Searching crystals of space group Pmm2 for a target formation energy

This search asks which of 10 crystals of space group Pmm2 has a formation energy of −0.485 eV/atom, within 0.070 eV/atom. We calculate the formation energy with PBE in VASP, one candidate at a time.

Earlier calculations supply these values of the mean nearest-neighbour distance for the candidates:

```
candidate	mean nearest-neighbour distance (Å)
AlGaIn2Sb4	2.7527
HfTiPb2O6	2.0490
In3Cu4Sn	2.6583
Cd3HgSe2S2	2.6107
TiNbW2C4	2.1946
AlIn3SbN3	2.1585
AlGaInSbAs2	2.5762
TiNbCu2	2.7017
CoAg2Sn	2.7140
YTlSeO	2.5032
```

This trend holds for crystals of space group Pmm2 in earlier results: as the mean nearest-neighbour distance gets larger, the formation energy mostly gets higher. It guides which candidate comes next.

1. The search begins with CoAg2Sn, which gives 0.197 eV/atom.
2. The result exceeds the target. We pick YTlSeO, with a smaller mean nearest-neighbour distance of 2.5032 Å, and obtain −1.669 eV/atom.
3. A linear estimate from the last two results places the target near a mean nearest-neighbour distance of 2.6370 Å. The closest remaining candidate is In3Cu4Sn, at 2.6583 Å, which yields 0.028 eV/atom.
4. A linear estimate through the last two results gives a mean nearest-neighbour distance of about 2.6114 Å for the target. Cd3HgSe2S2, at 2.6107 Å, comes closest among those left and yields −0.503 eV/atom.

This is the crystal the search looks for, so the search stops.